Out of 12 elemental crystals, the aim was to find one with a minimum optical phonon frequency of 30 cm⁻¹, allowing 4 cm⁻¹. Candidates were calculated one after another with PBE in VASP 6.6.1.

Each candidate's mean nearest-neighbour distance had been calculated earlier. The values were as follows.

| candidate | structure | mean nearest-neighbour distance (Å) |
|---|---|---|
| In | hcp | 3.363 |
| Te | P3_121 | 2.891 |
| Sb | R-3m | 2.954 |
| Pd | P6_3/mmc | 2.781 |
| Rh | P6_3/mmc | 2.704 |
| Si | P4_32_12 | 2.377 |
| Re | hcp | 2.754 |
| Si | R-3 | 2.366 |
| C | I4/mmm | 1.524 |
| Bi | R-3m | 3.108 |
| Rb | hcp | 5.012 |
| Ge | I4/mmm | 2.495 |

Among elemental crystals, earlier results showed that the minimum optical phonon frequency was mostly lower where the mean nearest-neighbour distance was larger. The search followed this trend.

We began with Rb and obtained 18 cm⁻¹. The value lay below the target, so the search moved to a smaller mean nearest-neighbour distance. For In, with 3.363 Å, the calculation gave 31 cm⁻¹. The value was close enough to 30 cm⁻¹, and the search stopped with this crystal.